The question is which of 10 crystals of four elements has a minimum direct gap of 0.760 eV, within 0.100 eV. The minimum direct gap is calculated with HSE06 in VASP 6.6.1, one candidate at a time. The geometries come from an earlier relaxation with PBE. For all candidates, the mean atomic mass is known in advance:

```
candidate,structure,mean atomic mass (u)
ZrTiMn2O6,R3,34.5
AlB2AsP2,P3m1,30.9
Li2SnTeO6,R3,35.6
Ge4SnTe3Se2,I4mm,95.0
Ba2HfTiO6,Fm-3m,59.7
MgCd3Se2S2,P3m1,72.9
Ag6MoSiO8,R3,56.2
MgZn2Te2Se,P3m1,81.5
ZrHf2TiS8,C222,62.7
YScInN3,P-3m1,48.5
```

For crystals of four elements, earlier results show that a higher mean atomic mass mostly goes with a smaller minimum direct gap, and this guides the choice.

1. For Ba2HfTiO6, the first candidate, the minimum direct gap comes out as 3.887 eV.
2. Since the result lies above the target, the next candidate should have a higher mean atomic mass. The choice is Ge4SnTe3Se2 (95.0 u), giving 0.718 eV.

The result meets the target of 0.760 eV within the tolerance, so this is the crystal sought.